### Finding the pressure that gives AuBiH4 (Cmmm) the wanted lattice parameter b

At which pressure does the lattice parameter b of AuBiH4 (Cmmm) reach 7.302 Å, within 0.030 Å? To answer this, we ran PBE+D3(BJ) calculations in GPAW. The available runs cover 0, 3, 4.5 and 6 GPa, and nothing in between or beyond.

We start at 3 GPa, which gives 6.809 Å. The value so far is too low. Since pressure usually shortens the lattice parameters, the next setting to try is 0 GPa, which gives 7.303 Å. It is within the tolerance, so the search is done after two runs.